Task: find the biaxial strain in the (001) plane at which the Fermi velocity of VW2 (Fmmm) reaches 6.501 ×10⁵ m/s, within 0.020 ×10⁵ m/s. Calculations use PBEsol in ABINIT 10.8.3. The run grid is fixed at -1.6, -0.8, 0, +0.8 and +1.6 %. Points between these settings cannot be run.

Start at 0 %. Result: 6.368 ×10⁵ m/s. That is too low. One run does not show which way to go, so a second run is made at -0.8 %. It gives 6.500 ×10⁵ m/s. This falls within the tolerance, and the search is done.